A crystal with an ionisation energy of 5.36 eV, to within 0.05 eV, is to be found among 8 films that contain gold. Each candidate is calculated in turn with PBE in VASP 6.6.1.

For each candidate, the mean nearest-neighbour distance had already been calculated. These values are collected in the table below.

| candidate | crystal structure | film | mean nearest-neighbour distance (Å) |
|---|---|---|---|
| InAuSb2(11-20) | R3m | 6.8 Å | 2.72 |
| InAuTeSe(11-20) | R3m | 6.8 Å | 2.65 |
| InAuTe2(11-20) | P3m1 | 6.9 Å | 2.76 |
| Cd2AgAuSb2(11-20) | R3m | 4.7 Å | 2.78 |
| LuAuSn(110) | half-Heusler | 4.7 Å | 2.79 |
| GaAuTe2(11-20) | R3m | 4.5 Å | 2.62 |
| InAu2BiSb2(11-20) | R3m | 4.6 Å | 2.76 |
| CsNaAu2(110) | P4/mmm | 5.6 Å | 3.15 |

For films that contain gold, earlier results indicate that the ionisation energy mostly falls as the mean nearest-neighbour distance rises. Candidates were therefore chosen on this basis.

The search begins with InAuTeSe(11-20), which gives 4.89 eV. A crystal with a smaller mean nearest-neighbour distance is required, as the last value is too low. GaAuTe2(11-20), whose mean nearest-neighbour distance is 2.62 Å, yields 5.38 eV. The target of 5.36 eV is matched within the tolerance by this crystal, and the search was closed after two runs.